This search looks for the pressure that brings the mean nearest-neighbour distance of InNi2Sb (Heusler) to 2.755 Å within 0.003 Å. All runs use MACE-MPA-0 in MACE 0.3.16. The available settings were limited to 0, 2, 4, 6 and 8 GPa.

At 0 GPa, the first run yields 2.772 Å.

It is known that pressure usually brings the atoms closer together. With the current value too high, this points to 2 GPa, and the result there is 2.755 Å.

Here the target of 2.755 Å is met within the tolerance, after two runs in total.